**Searching crystals that contain germanium for a wanted maximum zone-centre phonon frequency without LO shift**

We search 11 crystals that contain germanium for a maximum zone-centre phonon frequency without LO shift of 134.45 cm⁻¹, within 20.00 cm⁻¹, using PBEsol calculations in VASP, one candidate after another.

Before starting, look at the volume per atom of the candidates, which earlier calculations provide:

| candidate | structure | volume per atom (Å³) |
|---|---|---|
| GeSnTeSe | P4/mmm | 26.5 |
| Cs2GeSnI6 | P4/m | 42.9 |
| GePbC2 | P-4m2 | 14.7 |
| ZnCu2Ge | Heusler | 13.3 |
| SrMgGe | half-Heusler | 28.2 |
| Si2GeSn | P-4m2 | 24.0 |
| PtGe2 | fluorite | 18.0 |
| CsRbGe2I6 | Pm | 41.8 |
| HfGeO4 | P4/mmm | 9.9 |
| HfGe2SnO6 | P4/mmm | 13.1 |
| Ni3Ge | Cu3Au type | 11.0 |

In earlier results for crystals that contain germanium, crystals with a larger volume per atom mostly show a lower maximum zone-centre phonon frequency without LO shift. That is the rule used here to select candidates.

1. As a first candidate, ZnCu2Ge gives 164.20 cm⁻¹.
2. With the value above the target, GePbC2 is chosen for its larger volume per atom of 14.7 Å³. It yields 632.46 cm⁻¹.
3. Contrary to the rule of thumb, the result for GePbC2 lies further from the target, which shows that volume per atom is not all that matters. We carry on. Since the result is too high, we pick a crystal with a larger volume per atom, namely CsRbGe2I6 (41.8 Å³), and get 183.83 cm⁻¹.
4. The result is too high, so the search moves to a larger volume per atom. For Cs2GeSnI6, with 42.9 Å³, the value is 124.54 cm⁻¹.

This crystal matches the target of 134.45 cm⁻¹ within the tolerance, so it is the one we were looking for.